### A crystal with a specified electron affinity from among films with (001) faces that contain oxygen

We sought which of 12 films with (001) faces that contain oxygen has an electron affinity of 4.328 eV, within 0.100 eV, calculating the electron affinity one candidate at a time with PBEsol in SIESTA. All calculations were carried out on structures that had been relaxed beforehand using PBE.

Earlier calculations provide the band gap for every candidate, as summarized below.

```
candidate,crystal structure,film,band gap (eV)
MgSiO3(001),Pnma,9.7 Å,3.298
MgWO4(001),P2/c,10.0 Å,3.448
HfSnO4(001),P2_1/c,5.4 Å,2.233
ScTaO4(001),P2/c,5.2 Å,2.883
CaWO4(001),I4_1/a,11.5 Å,3.815
HfO2(001),Pbca,5.1 Å,2.729
In2MoO6(001),P4_2/mnm,4.8 Å,0.744
Y2HfO5(001),Cmcm,16.3 Å,3.599
SiO2(001),P4_2/mnm,5.4 Å,3.962
LuNbO4(001),P2_1,16.0 Å,2.736
Al4GeO8(001),C2/m,22.9 Å,1.781
ZrHfO4(001),P2_1,10.6 Å,3.125
```

Since earlier results for films with (001) faces that contain oxygen show that a larger band gap mostly goes with a smaller electron affinity, the candidates are chosen with this in mind. The search starts with Y2HfO5(001), which yields an electron affinity of 0.627 eV. With the result below the target, we turned to Al4GeO8(001), whose band gap of 1.781 eV is smaller, and found 4.925 eV. A linear estimate from the last two results places the target near a band gap of 2.034 eV. The closest remaining candidate is HfSnO4(001), with 2.233 eV. It gives 4.510 eV. On a linear estimate from the two most recent results, the target corresponds to a band gap near 2.431 eV. The closest remaining candidate is HfO2(001), at 2.729 eV. Its result is 4.299 eV. This matches the target of 4.328 eV within the tolerance, so this crystal is the one in question.